## Screening crystals of three elements for a target formation energy

Task: find which of 14 crystals of three elements has a formation energy of -0.5114 eV/atom, within 0.1000 eV/atom. Formation energy calculated one candidate at a time with LDA in VASP. From earlier calculations, mean nearest-neighbour distance is already available for each candidate:

```
candidate              mean nearest-neighbour distance (Å)
Zn2TeSe (P3m1)                                        2.47
CoAuSn2 (P-3m1)                                       2.58
MgHfP2 (R-3m)                                         2.60
ScGaO3 (R32)                                          1.98
Nb3VO8 (C222)                                         1.95
Bi2SbTe3 (P-3m1)                                      3.15
NaGaO2 (P3m1)                                         1.88
PbSnS2 (P2_1/c)                                       2.63
CoAg5Sn2 (Pmm2)                                       2.73
GeSn6C5 (P3m1)                                        2.21
Al3CuAg (Cm)                                          2.61
AlIn3O6 (R32)                                         2.00
MgGeSb2 (R3m)                                         2.65
AlAgGe (half-Heusler)                                 2.63
```

Earlier results for crystals of three elements show that a larger mean nearest-neighbour distance mostly goes with a higher formation energy. This guides the choice of candidates here.

1. Began with Al3CuAg, which gives -0.0653 eV/atom.
2. Above target. The next candidate, Zn2TeSe, has a smaller mean nearest-neighbour distance of 2.47 Å and returns -0.4927 eV/atom.

Accepted as the crystal looked for. Total: two runs.